At what pressure does the lattice parameter c of GaP (R-3m) reach 19.57 Å, within 0.06 Å? Calculations with MACE-MPA-0 in MACE 0.3.16 answer this question. Runs are possible at 0, 4, 8 and 12 GPa and at no other setting.

A first calculation at 0 GPa gives 19.70 Å. The value so far is too high. It is known that pressure usually shortens the lattice parameters. The next setting is therefore 4 GPa, on the side this points to. It gives 19.41 Å. No available setting meets the target of 19.57 Å. The two neighbouring settings 0 GPa and 4 GPa give results on either side of it. Both miss the tolerance. The nearest result is that of 0 GPa, which gives 19.70 Å. Linear interpolation places the target at about 1.8 GPa.